We want the transverse strain of CoPd (WC type) to be -0.4 %, within 0.1 %, and vary the strain along [11-20] under uniaxial stress to get there. The calculations use PET-OMat-S in UPET. The available settings are -2.4, -1.2, +1.2 and +2.4 %. Runs at other values are not possible.

Run 1 is at -2.4 %. It gives 0.7 %. So far the result is too high. From physics we know that a crystal that is stretched in one direction usually shrinks across it. Following that, the next run is at +1.2 %, which gives -0.4 %. With this, the target -0.4 % is met within the tolerance. The search is complete.